For Hf4TeSe6S (P3m1), we seek the strain along [1-100] under uniaxial stress that yields a volume per atom of 23.856 Å³ to within 0.050 Å³, by means of PBE+D3(BJ) calculations in VASP 6.6.1. No settings other than -3, -1.5, 0, +1.5 and +3 % were included in the calculations.

An initial run at 0 % yields 24.342 Å³.

The present value is too high. Because stretching a crystal usually gives it more volume, the appropriate next setting is -1.5 %, and this yields 24.107 Å³.

The last two runs, joined by a straight line, indicate a setting of about -3.1 %. The nearest available choice is -3 %, returning 23.877 Å³.

This value meets the target within the tolerance, and no further calculations are required.